Candidates with a given effective hole mass from crystals of space group Immm

Among 10 crystals of space group Immm, one with an effective hole mass within 0.090 mₑ of 1.703 mₑ is sought. Calculations with PBEsol in Quantum ESPRESSO are run for one candidate at a time. Earlier calculations give the band gap for every candidate, as listed here.

| candidate | band gap (eV) |
|---|---|
| Ca2BeF6 | 5.9 |
| Hf3GeO8 | 2.2 |
| Hf2TeN2 | 0.7 |
| AlGa2N3 | 1.3 |
| ZrHfSi2O8 | 1.6 |
| HfTi3O8 | 2.0 |
| HfTiSi2O8 | 1.4 |
| Ba3SrO8 | 2.3 |
| Sc4InN5 | 0.5 |
| HfSi2GeO8 | 2.5 |

Within crystals of space group Immm, earlier results point to a larger effective hole mass for those with a larger band gap, in most cases. This serves as a guide in the search.

Starting with Hf2TeN2, the calculation gives 0.654 mₑ. With the result too low, HfTi3O8 follows, having a larger band gap of 2.0 eV. It gives 2.352 mₑ. That is too high, so a crystal with a smaller band gap comes next: HfTiSi2O8, with 1.4 eV. It gives 1.786 mₑ. With this result, the search has found its crystal.